This search finds the biaxial strain in the (0001) plane that gives MgO (wurtzite) a band gap of 3.240 eV, within 0.010 eV. Each run is a PBE calculation in VASP 6.6.1. Calculations are available only at 0, +0.75, +1.5 and +2.25 %.

The first run, at +2.25 %, gives 3.170 eV.

Since the first run sat at the edge of the available settings and fell short of the target, the search can move in one direction only. +0.75 % comes next and yields 3.322 eV.

Drawing a straight line through the last two points puts the target near +1.56 %. At +1.5 %, the nearest available setting, the value is 3.239 eV.

The value falls within the tolerance, and no further runs are needed.